## The share of S replaced by Se at which S (P3_121) reaches a target density

We determine the share of S replaced by Se for which the density of S (P3_121) equals 4.35 g/cm³ within 0.10 g/cm³, and we do so by running rev-vdW-DF2 calculations in VASP 6.6.1. Our runs are limited to the settings 0, 33.3, 66.7 and 100 %.

The first run, at 33.3 %, gives 3.30 g/cm³. Because the result is too low and one run gives no direction, we add a run at 0 %, which yields 2.23 g/cm³. A straight line through the last two runs reaches the target at about 66 %. The nearest available setting is 66.7 %, which gives 4.30 g/cm³. This meets the target of 4.35 g/cm³ within the tolerance, and the search finishes after three runs.